### Finding the share of Hf replaced by W that gives YZrHf2 (Pmm2) the wanted lattice parameter a

Calculations with the unnamed code at the PBEsol level are employed to determine the share of Hf replaced by W at which the lattice parameter a of YZrHf2 (Pmm2) equals 3.2324 Å within 0.0070 Å. Calculations are available only at 0, 6.25, 12.5 and 25 %, so the answer has to be drawn from these settings.

Starting at 0 %, one obtains 3.2457 Å.

A value that is too high at the very end of the range leaves only the settings on one side to be tried, and the search accordingly moved to 6.25 %, where the result was 3.2277 Å.

The result is therefore close enough to the target, and the search concluded after two runs.

An interpolation between the runs places the exact value of 3.2324 Å at about 4.62 %.